Using MACE with MACE-MPA-0, we change the pressure for ZnPb2S3 (P-3m1) until its density lies within 0.01 g/cm³ of 6.90 g/cm³. Runs can be done only at 0, 0.5, 1, 1.5 and 2 GPa.

The first run, at 2 GPa, gives 7.06 g/cm³. The current result is too high. Because pressure raises the density, the step goes to 1 GPa. It gives 6.96 g/cm³. From a straight line through the last two points, the target lies at about 0.40 GPa. At 0.5 GPa, the nearest available setting, the run gives 6.90 g/cm³. That meets the target 6.90 g/cm³ within the tolerance. Search complete after three runs.